## Search among crystals that contain tellurium by refractive index

Among 8 crystals that contain tellurium, the aim is a refractive index of 1.79 within 0.02. Candidates are calculated one after another with PBEsol in VASP 6.6.1. Listed below is the band gap for each candidate, as found in earlier calculations.

```
candidate           band gap (eV)
Mg3Te2S (I-4m2)               2.0
BeTeO4 (I-4)                  2.7
Mg2Cd2Te3Se (C2)              1.4
Ba4TeS3 (Pm-3m)               1.8
RbInTe2 (I4/mcm)              1.0
NbAg3Te3Se (R3m)              0.9
TaCu3Te4 (P-43m)              1.0
Mg3CdTeSeS2 (Pmm2)            1.4
```

For crystals that contain tellurium, earlier results point to a trend: a larger band gap mostly comes with a lower refractive index. The choice of candidates follows it. For NbAg3Te3Se, the first candidate, the result is 2.75. This is too high, so a crystal with a larger band gap comes next: Mg3Te2S, whose band gap is 2.0 eV. It gives 2.30. With the value above the target, BeTeO4 is tried next for its larger band gap of 2.7 eV. The result is 1.78. The target of 1.79 is met within the tolerance by this crystal, and no further candidates are needed.